# Setting the biaxial strain in the (001) plane to reach a chosen density in GaP (zinc blende)

For GaP (zinc blende), we search for the biaxial strain in the (001) plane that brings the density to 4.10 g/cm³. A result within 0.01 g/cm³ counts as a match. The method is PET-OMat-S, and the program is UPET. The runs are limited to -3, -2, -1 and 0 %.

The first run is at -1 %. It gives 4.05 g/cm³. The value so far is too low. We know that stretching a crystal usually lowers its density. So the next run used -2 %. It gave 4.10 g/cm³. So the target of 4.10 g/cm³ is met within the tolerance. It took two runs.